To find a crystal among 13 films that contain selenium with an electron affinity of 3.864 eV (within 0.050 eV), I calculated candidates one at a time using HSE06 in the unnamed plane-wave code.

Based on earlier calculations, the candidates have the following band gap:

\begin{tabular}{lrrr}
\hline
candidate & crystal structure & film & band gap (eV) \\
\hline
ZnAl4As4Se(11-20) & R3m & 4.0 Å & 2.7 \\
GaCdSbSe(11-20) & R3m & 15.1 Å & 1.5 \\
Zn4CdTeSe4(11-20) & R3m & 4.1 Å & 3.2 \\
In2CuAgTe2Se2(100) & C2 & 12.2 Å & 1.3 \\
Mg2ZnCdSe4(100) & I-42m & 5.9 Å & 1.7 \\
Ba2HfSe4(100) & I4/mmm & 10.2 Å & 2.0 \\
Cd2SeS(110) & I-42d & 8.4 Å & 2.4 \\
ZnSe(11-20) & R3m & 8.0 Å & 3.0 \\
ZnInAsSe(11-20) & R3m & 12.5 Å & 1.7 \\
CdHg2Se2S(100) & Cmc2\_1 & 6.4 Å & 2.3 \\
Ag3PSe4(100) & Pmn2\_1 & 11.8 Å & 2.1 \\
La2SeNF(010) & C2/m & 8.1 Å & 2.6 \\
Ag2SnTe2Se(010) & Cmc2\_1 & 6.7 Å & 1.7 \\
\hline
\end{tabular}

Going by earlier results for films that contain selenium, those with a larger band gap mostly have a smaller electron affinity. This guides which one to try.

1. Starting with ZnSe(11-20), the result is 3.397 eV.
2. The value falls short, so the choice falls on La2SeNF(010), which has a smaller band gap of 2.6 eV. It gives 1.819 eV.
3. Here La2SeNF(010) breaks the rule of thumb, moving away from the target, so more than band gap matters. To bring the value up, In2CuAgTe2Se2(100) is next, as its band gap is smaller (1.3 eV). The result is 4.161 eV.
4. A straight line through the last two results puts the target at a band gap of about 1.5 eV. Of those left, GaCdSbSe(11-20) comes nearest (1.5 eV), and it gives 3.855 eV.

Close enough: this is the crystal that was wanted.